At which pressure does the minimum direct gap of BaZrCl2O2 (P4mm) reach 3.747 eV, within 0.020 eV? We answer this with HSE06@PBE calculations in GPAW. The atomic positions and cells had been relaxed with PBEsol before these runs. Only a fixed set of settings can be used. These are 0, 4, 8 and 16 GPa.

Our first calculation is at 8 GPa. It yields 3.987 eV.

The value is too high. We do not yet know the direction, so a second run is made at 4 GPa. The result is 3.858 eV.

A linear estimate puts the target at about 0.6 GPa. We choose the nearest setting, 0 GPa. The run gives 3.754 eV.

This is close enough to 3.747 eV. The search ends after three runs.